Question: at which biaxial strain in the (0001) plane does the strain normal to the plane of AlInAsP (R3m) reach −0.57 %, within 0.10 %? Calculations with PBEsol in VASP are used to answer it. Runs are available only at -2, -1, +1 and +2 %.

First, at +2 %: −1.12 %. Current result: too low. It is known that a crystal that is stretched in a plane usually gets thinner across it. That points to +1 %, which gives −0.57 %. The result meets the target (−0.57 %) within tolerance. Search complete.